Our question concerns LiBr (rock salt): for which pressure is its density equal to 3.615 g/cm³, within a tolerance of 0.008 g/cm³? We answer it by calculation, using VASP 6.6.1 with r2SCAN. Only the settings 0, 0.5, 1 and 1.5 GPa are available for the calculations.

To begin with, we try 0 GPa, and the result is 3.550 g/cm³.

The current value is too low. From physics we expect the following: pressure raises the density. Following this, we continue with 1 GPa and obtain 3.663 g/cm³.

Assuming a straight line through the two most recent points, we expect the target at about 0.58 GPa. The run at 0.5 GPa, the nearest available setting, gives 3.612 g/cm³.

With this result the target is met within the tolerance. In total the search required three runs.